For Ta4Co6CuRh (Cm), the biaxial strain in the (100) plane giving a volume per atom of 12.62 Å³ (within 0.02 Å³) is determined by a series of PBEsol runs in the unnamed code. No settings other than -2.4, -1.6, -0.8 and 0 % were considered in the runs.

The first calculation, at -2.4 %, results in 12.39 Å³. The result is too low, and stretching a crystal usually gives it more volume. The next setting is therefore -0.8 %, for which 12.61 Å³ is obtained. The target is thus met within the tolerance after two runs.